Using MACE-MPA-0 in MACE 0.3.16, I calculated the maximum zone-centre phonon frequency without LO shift for one candidate at a time, to find which of 13 crystals of space group C2/m that contain selenium reaches 319 cm⁻¹ within 7 cm⁻¹.

As a starting point, here are the bulk moduli of the candidates from earlier calculations.

```json
[
  {"candidate": "TaNbSe5", "bulk modulus (GPa)": 27.44},
  {"candidate": "Ge4Te2SeS", "bulk modulus (GPa)": 56.17},
  {"candidate": "In4TeSeO4", "bulk modulus (GPa)": 71.84},
  {"candidate": "Pb4Te2SeS", "bulk modulus (GPa)": 41.48},
  {"candidate": "Mg5ZnSe6", "bulk modulus (GPa)": 62.89},
  {"candidate": "TiPtSn2Se8", "bulk modulus (GPa)": 28.07},
  {"candidate": "Pb6SeS5", "bulk modulus (GPa)": 48.79},
  {"candidate": "Ge3PbTe2Se2", "bulk modulus (GPa)": 36.86},
  {"candidate": "LuAlSe3", "bulk modulus (GPa)": 48.33},
  {"candidate": "Mg6ZnGeSe8", "bulk modulus (GPa)": 62.61},
  {"candidate": "Sn4Te2SeS", "bulk modulus (GPa)": 43.05},
  {"candidate": "Pb2SeS", "bulk modulus (GPa)": 46.25},
  {"candidate": "Mg4ZnSe5", "bulk modulus (GPa)": 63.25}
]
```

For crystals of space group C2/m that contain selenium, earlier results indicate that the maximum zone-centre phonon frequency without LO shift is mostly higher where the bulk modulus is higher. The choice of candidates followed this. The first calculation, for Ge4Te2SeS, gave 172 cm⁻¹. The result being too low, the next candidate was In4TeSeO4, which has a higher bulk modulus (71.84 GPa). It gave 515 cm⁻¹. On a straight line through the two latest results, the target corresponds to a bulk modulus of about 62.89 GPa. Among the remaining crystals, Mg5ZnSe6 is closest at 62.89 GPa. It gave 323 cm⁻¹. This is the crystal I was looking for, so the search ends here.